Our goal: tune the biaxial strain in the (010) plane until the volume per atom of Sn5TeSe2S2 (Imm2) comes to 26.06 Å³, to within 0.07 Å³. Each run is an LDA calculation done in CP2K. Keep in mind that runs are possible only at -1.5, -0.75, 0, +0.75 and +1.5 %, and at no other setting.

A first run at 0 % gives 25.70 Å³. The value so far is too low. We know that stretching a crystal usually gives it more volume, so the next setting should be on the side this points to. That is +0.75 %, and it gives 26.09 Å³. That falls within the tolerance, so we are done. Interpolating between the runs, the value of exactly 26.06 Å³ would sit at about +0.692 %.